We search 13 crystals that contain iron for a net spin moment per atom of 1.932 μB, allowing a tolerance of 0.070 μB. Each candidate is treated individually with VASP at the rSCAN level. The crystal structures were relaxed beforehand with PBE. The following table gives the density of states near the Fermi level of the candidates, taken from previous calculations.

| candidate | structure | DOS within 0.2 eV of the Fermi level (states/eV per atom) |
|---|---|---|
| FeNi | R-3m | 0.91 |
| FeNiGe2 | Pmc2_1 | 0.54 |
| Li2FeTe2 | P-4m2 | 0.23 |
| Fe3Co2Pd | Cmmm | 0.76 |
| Fe3Co2Pt | Cmmm | 0.69 |
| MnFeCo2Ni4 | Pmm2 | 0.66 |
| MnFeNi2 | C2/m | 0.94 |
| Fe2Co3Pt3 | P-4m2 | 0.62 |
| MnFeCo3Ni3 | P4mm | 0.69 |
| Fe2TeSe | P-6m2 | 0.88 |
| MnFe3 | P4/mmm | 1.05 |
| Fe2CoPd | P-6m2 | 1.13 |
| FePd3 | Cu3Au type | 0.62 |

The choice of the next candidate is informed by earlier results for crystals that contain iron, in which the net spin moment per atom tends to be larger where the density of states near the Fermi level is higher. The initial candidate, FeNi, returns a net spin moment per atom of 1.758 μB. With the result too low, MnFeNi2 is selected for its higher density of states near the Fermi level (0.94 states/eV per atom). Its calculated value is 1.930 μB. The target is reached by MnFeNi2, which gives 1.930 μB, after two runs in total.